## Crystals of space group P6/mmm that contain boron: identification of a crystal with a specified shear modulus

Among 9 crystals of space group P6/mmm that contain boron, a crystal with a shear modulus of 243 GPa, within 8 GPa, was sought. The shear modulus was calculated for one candidate at a time with PBEsol in the unnamed plane-wave code.

For each candidate, the formation energy is available from earlier calculations and is given in the following table.

\begin{tabular}{lr}
\hline
candidate & formation energy (eV/atom) \\
\hline
TiB2 & -1.13 \\
SrPt6B2 & -0.53 \\
LaAg3B2 & 0.35 \\
NbB2 & -0.79 \\
TaB2 & -0.71 \\
YB2 & -0.63 \\
ZrB2 & -1.08 \\
ThLaIr6B4 & -0.68 \\
ScNbB4 & -0.96 \\
\hline
\end{tabular}

Earlier results for crystals of space group P6/mmm that contain boron show that those with a higher formation energy mostly have a lower shear modulus. This trend guided the choice of candidates.

For TaB2, the first candidate, the calculated shear modulus is 213 GPa.

To raise the result, a candidate with a lower formation energy was selected: ScNbB4, with -0.96 eV/atom. It gives 247 GPa.

With this result within the tolerance, the search is complete. It required two runs.